### Finding the strain along [010] under uniaxial stress that gives Ba2TiSnO6 (Amm2) a chosen volume per atom

Our question concerns Ba2TiSnO6 (Amm2): which strain along [010] under uniaxial stress yields a volume per atom of 13.458 Å³ within 0.020 Å³? We proceed by running PBEsol calculations in VASP 6.6.1. Since calculations could be done at -1.5, 0, +1.5 and +3 % only, the question must be answered among these values.

The first run, at 0 %, gives 13.570 Å³.

The value so far is too high. Since stretching a crystal usually gives it more volume, the next setting to try is -1.5 %, which gives 13.446 Å³.

This lies within the tolerance, so 13.458 Å³ counts as reached after two runs in total.